Target: a density of states near the Fermi level of 0.599 states/eV per atom for NiH (rock salt), within 0.020 states/eV per atom. Calculations with r2SCAN in VASP search over thickness of a film with (110) faces. The search is limited to runs at 3.9, 6.5, 9.1 and 11.7 Å.

The first run, at 3.9 Å, gives 0.922 states/eV per atom. The first run used the extreme setting and gave a value that is too high, so only settings on one side remain. The next is 6.5 Å, which gives 0.608 states/eV per atom. The result lies within tolerance, and the search is complete after two runs.